Among 15 crystals of three elements, one with a formation energy of -0.71 eV/atom ± 0.10 eV/atom is sought. Each candidate is calculated in turn, using PBEsol in VASP.

The mean nearest-neighbour distance of each candidate is known from earlier calculations:

```
candidate  structure  mean nearest-neighbour distance (Å)
GdYSi4         I-4m2                                 2.56
Ga2CdSe4        Aem2                                 2.43
Ag4AsBr         R-3m                                 2.63
PdPbO2          Imma                                 2.10
Ti2RuMo2      I4/mmm                                 2.65
Hf3SiO8        I-42m                                 1.88
CdGeBi2        P-4m2                                 3.01
Ti2CuRu       P4/mmm                                 2.63
Sr2MoO4       I4/mmm                                 2.12
Hf3CN2         P-3m1                                 2.26
ZnIn2Se4       P-42m                                 2.50
Sn5TeSe4       I-4m2                                 2.84
GeSn3C4        P-43m                                 2.07
AgSbS2      I4_1/amd                                 2.71
TiGe3O6       P4/mmm                                 2.03
```

The choice relies on earlier results for crystals of three elements: where the mean nearest-neighbour distance is larger, the formation energy is mostly higher. Starting with AgSbS2, the calculation gives -0.18 eV/atom. Too high. Next is GdYSi4, with the smaller mean nearest-neighbour distance of 2.56 Å, giving -0.65 eV/atom. This crystal matches the target of -0.71 eV/atom. The search ends after two runs.